Which biaxial strain in the (001) plane puts the volume per atom of GdFePt (Imma) at 18.24 Å³, allowing 0.03 Å³ either way? Runs with PET-OMat-S in UPET provide the answer. Runs were possible at a fixed set of values, namely -1.2, 0, +1.2 and +2.4 %.

A first run at 0 % returns 17.82 Å³. The value stands too low at this point. Because stretching a crystal usually gives it more volume, the right move is clear. The search goes to +1.2 %. There it finds 18.03 Å³. By a linear estimate, the target lies near +2.4 %. The next run uses the closest setting, +2.4 %. It returns 18.23 Å³. It lies within the tolerance of the target. No further run is needed.